# Search among films that contain indium for a given electron affinity

This experiment searches 16 films that contain indium for an electron affinity of 3.265 eV, with a tolerance of 0.060 eV. The electron affinity of each candidate is obtained separately with PBEsol in GPAW. The structures used here come from an earlier relaxation carried out with r2SCAN. The table below lists the band gap of each candidate, taken from earlier calculations.

| candidate | crystal structure | film | band gap (eV) |
|---|---|---|---|
| Al2InBi2As(010) | Cm | 4.5 Å | 1.297 |
| AlInAsP(100) | Pmn2_1 | 6.1 Å | 0.682 |
| InCl(001) | Cmcm | 9.0 Å | 1.917 |
| AlIn2As3(010) | Imm2 | 18.9 Å | 0.711 |
| NaInSe2(11-20) | R-3m | 9.9 Å | 0.901 |
| AlIn2Sb2As(010) | Imm2 | 19.8 Å | 0.279 |
| InSb(110) | zinc blende | 7.0 Å | 0.269 |
| GaIn3P4(010) | Cm | 4.1 Å | 1.971 |
| GaInSbP(11-20) | P3m1 | 6.3 Å | 0.321 |
| GaInTeS2(010) | Imm2 | 15.0 Å | 1.790 |
| AlIn2Sb3(010) | Imm2 | 13.6 Å | 0.797 |
| LiInO2(110) | I4_1/amd | 4.6 Å | 1.022 |
| Ga2InAs2P(100) | Imm2 | 4.1 Å | 1.752 |
| InTlS2(100) | I4/mcm | 11.6 Å | 0.984 |
| Ga3In2As5(010) | Cm | 4.1 Å | 1.618 |
| InHO2(100) | Pmn2_1 | 10.0 Å | 1.647 |

Earlier work on films that contain indium shows that a larger band gap is mostly found together with a smaller electron affinity, and this is used to direct the search. The search starts with NaInSe2(11-20), which gives 4.022 eV. Too high. Moving to a larger band gap, the search takes Ga2InAs2P(100), whose band gap is 1.752 eV, and obtains 3.509 eV. This is too high, so a crystal with a larger band gap is taken next: InCl(001), with 1.917 eV. It gives 3.296 eV. The result matches the target of 3.265 eV, so this crystal is the one looked for, found after three runs.